Which of 9 crystals of space group Imm2 that contain sulfur has a minimum direct gap of 1.84 eV, within 0.08 eV? The candidates were calculated one at a time with PBEsol in VASP 6.6.1 to answer this. Previous calculations supply the formation energy for all candidates, listed in the table that follows.

| candidate | formation energy (eV/atom) |
|---|---|
| ZnCd2SeS2 | -0.65 |
| Hg3Pb2SeS4 | -0.20 |
| ZnCd4Se3S2 | -0.60 |
| MgCd2S3 | -0.88 |
| Pb5Te2Se2S | -0.45 |
| GaInTeS2 | -0.51 |
| MgHg2S3 | -0.58 |
| MgZn2S3 | -1.00 |
| Zn2BeSeS2 | -0.83 |

Among crystals of space group Imm2 that contain sulfur, a higher formation energy has mostly gone along with a smaller minimum direct gap in earlier results, which served as a guide in this search. The first candidate is Pb5Te2Se2S, whose minimum direct gap comes out as 0.20 eV. To raise the value, the search moves to a lower formation energy and takes MgCd2S3 (-0.88 eV/atom), which gives 1.68 eV. A straight line through the last two results puts the target at a formation energy of about -0.93 eV/atom. Of the candidates left, MgZn2S3 comes nearest, at -1.00 eV/atom, and it gives 2.43 eV. After three runs, the search closes without finding the crystal. The rule that guided it, applied to the values obtained, calls for a formation energy from -1.00 eV/atom to -0.88 eV/atom, but no remaining candidate has a formation energy in that range. The closest value came from MgCd2S3, which gave 1.68 eV.